# Strain along [100] under uniaxial stress and the volume per atom of Si3GeO8 (C2)

Calculations with PBEsol in GPAW were used to find at which strain along [100] under uniaxial stress the volume per atom of Si3GeO8 (C2) came to 14.45 Å³, within 0.02 Å³. The settings open to the runs were limited to -2.4, -1.6, -0.8 and 0 %.

The starting point was 0 %, where the value came out as 14.55 Å³. At this point the result was too high. It is known that stretching a crystal usually gives it more volume, so the search moved to −1.6 %. This gave 14.33 Å³. The straight line through the two latest points met the target at about −0.73 %. At −0.8 %, the nearest available setting, the result was 14.44 Å³. That value was close enough to 14.45 Å³, and the search stopped there, having taken three runs.